## Finding the biaxial strain in the (001) plane that sets the volume per atom of Ni4Si3Ge (Pm)

At what biaxial strain in the (001) plane does the volume per atom of Ni4Si3Ge (Pm) reach 12.42 Å³, to within 0.02 Å³? We answer this with calculations using PBE in VASP. The calculations can be carried out only at the following settings: -1.6, -0.8, 0, +0.8 and +1.6 %.

Starting at 0 %, the result is 12.61 Å³. It is known that stretching a crystal usually gives it more volume. With the present result too high, that points us towards -1.6 %, and the calculation there gives 12.42 Å³. This meets the target of 12.42 Å³ within the tolerance, and the search ends after two runs.